**Matching a wanted minimum direct gap across crystals with the fluorite structure that contain fluorine**

Calculations with HSE06@PBE in GPAW 26.7.0, one candidate at a time, look for a minimum direct gap of 9.45 eV within 0.20 eV among 10 crystals with the fluorite structure that contain fluorine. Geometries come from a relaxation with PBE.

Each candidate with its mean atomic mass, known beforehand:

```json
[
  {"candidate": "ZnF2", "mean atomic mass (u)": 34.5},
  {"candidate": "BeF2", "mean atomic mass (u)": 15.7},
  {"candidate": "PbF2", "mean atomic mass (u)": 81.7},
  {"candidate": "BaF2", "mean atomic mass (u)": 58.4},
  {"candidate": "HgF2", "mean atomic mass (u)": 79.5},
  {"candidate": "CdF2", "mean atomic mass (u)": 50.1},
  {"candidate": "SnF2", "mean atomic mass (u)": 52.2},
  {"candidate": "SrF2", "mean atomic mass (u)": 41.9},
  {"candidate": "MgF2", "mean atomic mass (u)": 20.8},
  {"candidate": "CaF2", "mean atomic mass (u)": 26.0}
]
```

Among crystals with the fluorite structure that contain fluorine, those with a higher mean atomic mass have mostly had a smaller minimum direct gap in earlier results, which guides the search.

SrF2 first. Its minimum direct gap comes out as 8.90 eV. Since the result falls short, the next pick has a lower mean atomic mass: CaF2 at 26.0 u, yielding 9.48 eV. Close enough to 9.45 eV, so this is the crystal sought.